To identify, among 15 crystals that contain gallium, a crystal with a volume per atom of 21.87 Å³ to within 0.40 Å³, PBE+D3(BJ) calculations in CP2K 2026.2 are carried out for one candidate after another.

The mean atomic mass is already known for every candidate and is listed in the following table.

| candidate | mean atomic mass (u) |
|---|---|
| GaCuTeS (I2_12_12_1) | 73.23 |
| Ga5InTe6 (Cm) | 102.42 |
| GaSb2AsP2 (I-4m2) | 75.02 |
| GaIn3Sb2P2 (Fmm2) | 89.96 |
| Al2Ga2Sb3P (P3m1) | 73.71 |
| Ga2AsP (P-4m2) | 61.34 |
| Ga5As3P2 (Imm2) | 63.53 |
| GaSe (P6_3/mmc) | 74.35 |
| GaInSb2 (P3m1) | 107.02 |
| AlGa2N3 (P3m1) | 34.74 |
| GaInP2 (R3m) | 61.62 |
| GaInSeS (P-6m2) | 73.89 |
| AlGaSbAs (R3m) | 73.35 |
| Ga3SbAs2 (I-4m2) | 80.13 |
| GaSb (Cmcm) | 95.74 |

In earlier results for crystals that contain gallium, the mean atomic masses and volumes per atom have mostly risen together, a higher mean atomic mass usually meaning a larger volume per atom. The selection follows this pattern. We begin with Ga5InTe6, which gives 30.99 Å³. The value lies above the target, and Ga5As3P2, whose mean atomic mass of 63.53 u is lower, is tried next. The result is 21.96 Å³. As the value lies within the tolerance of the target, this crystal is the one sought, found after two runs.